To see where the mean nearest-neighbour distance of Al3SbAs2 (Imm2) comes to 2.4874 Å within 0.0004 Å, I varied the share of Al replaced by Ga and calculated each case with r2SCAN in VASP. I can't choose the setting freely. The runs can be done at 0, 16.7, 50, 83.3 and 100 % and at no other values.

The first calculation was at 100 %. It came out at 2.4832 Å. The value from my first run was too low, and that run had used the last setting available in that direction. That left one side only, so I tried 83.3 % and got 2.4846 Å. The last two runs, joined by a straight line, point to about 50 %. I went with 50 %, the closest I could do, which gave 2.4872 Å. That meets the target: at 50 % the value is 2.4872 Å. It took three runs in all.